Selecting among crystals that contain titanium by density of states near the Fermi level

This section searches 10 crystals that contain titanium for a density of states near the Fermi level of 0.407 states/eV per atom, with a tolerance of 0.040 states/eV per atom. The calculations use SCAN in GPAW and proceed candidate by candidate.

The following table gives the known mean atomic mass of each candidate.

\begin{tabular}{lrr}
\hline
candidate & structure & mean atomic mass (u) \\
\hline
TiAlAgIr & F-43m & 94 \\
TiC & rock salt & 30 \\
TiRu & CsCl type & 74 \\
TiRh & CsCl type & 75 \\
Ti2CuAg & P4mm & 67 \\
TiTaW2 & Pmmm & 149 \\
TiRh & P4/mmm & 75 \\
TiH2 & fluorite & 17 \\
Ti3Co3Si2Ge & P-62m & 50 \\
TiAl3 & Pmmm & 32 \\
\hline
\end{tabular}

In earlier results for crystals that contain titanium, the mean atomic mass and the density of states near the Fermi level mostly rise together, so a higher mean atomic mass points to a higher density of states near the Fermi level. This rule informs the choice. A first calculation for Ti3Co3Si2Ge gives a density of states near the Fermi level of 0.565 states/eV per atom. Since the value is too high, the next candidate should have a lower mean atomic mass. For TiAl3 (32 u), the result is 0.493 states/eV per atom. The result exceeds the target. We therefore turn to TiC, whose mean atomic mass of 30 u is lower. Its value is 0.128 states/eV per atom. The rule that guided the search, together with the results obtained, points to a mean atomic mass between 30 u and 32 u. No candidate that remains untried has a mean atomic mass in this range. The search therefore ends here without a result. Of the crystals computed, TiAl3 came closest, with 0.493 states/eV per atom.